# Setting the band gap of SrTiO3 (I4/mcm) by strain along [100] under uniaxial stress

The aim is to find the strain along [100] under uniaxial stress at which SrTiO3 (I4/mcm) has a band gap of 1.873 eV to within 0.004 eV, using LDA in Quantum ESPRESSO. Before the calculations, the structures were relaxed using r2SCAN. We can carry out calculations at -1, 0, +1 and +2 %, and at no other settings.

A first calculation at 0 % yields 1.866 eV. That is too low, and one run does not show which way to go, so we tried -1 % next, which gives 1.876 eV. That is within the tolerance of the target, so the search stops here.